### Screening crystals of space group R-3m by mean nearest-neighbour distance

The runs below search 11 crystals of space group R-3m for one with a mean nearest-neighbour distance of 2.212 Å, within 0.040 Å. Candidates are taken in turn, and each is calculated with rev-vdW-DF2 in CP2K 2026.2.

The known mean atomic masses of the candidates are given in the table that follows.

| candidate | mean atomic mass (u) |
|---|---|
| ScTlSe2 | 102 |
| Bi8Te9 | 166 |
| CdBr2 | 91 |
| K4ZnAs2 | 53 |
| Zr2PN | 57 |
| Pb8Te4SeS3 | 146 |
| V2WMo2C5 | 54 |
| C | 12 |
| Ge2SeS | 64 |
| Bi2Te3 | 160 |
| Zr2Ti2CN3 | 42 |

Earlier results for crystals of space group R-3m show that those with a higher mean atomic mass mostly have a larger mean nearest-neighbour distance, and this guided the choice of candidates. The first candidate is Pb8Te4SeS3, which gives 3.122 Å. That result is too high, so the next candidate is a crystal with a lower mean atomic mass: Zr2PN, whose mean atomic mass is 57 u. It gives 2.400 Å. Drawing a straight line through the two most recent results places the target near a mean atomic mass of 34 u. The nearest remaining candidate is Zr2Ti2CN3 (42 u), which yields 2.206 Å. This crystal is the one that was looked for, and the search stopped here.